## Finding the pressure that gives AlInO3 (C2/m) the wanted lattice parameter c

Goal: find the pressure that brings the lattice parameter c of AlInO3 (C2/m) to 5.943 Å, give or take 0.005 Å. Method: PBE, code: VASP. Runs are possible only at 0, 2, 4 and 6 GPa.

A first calculation at 0 GPa yields 5.978 Å. The value so far is too high. Since pressure usually shortens the lattice parameters, the next setting to try is 4 GPa, which gives 5.933 Å.

One run at 0 GPa and one at 4 GPa enclose the target, so we try 2 GPa between them. The result is 5.956 Å. Between the neighbouring settings 2 GPa and 4 GPa the result passes through 5.943 Å, but neither run lands within the tolerance. The nearest is 4 GPa with 5.933 Å. A straight line between the two results puts the crossing at about 3.1 GPa. No setting is found.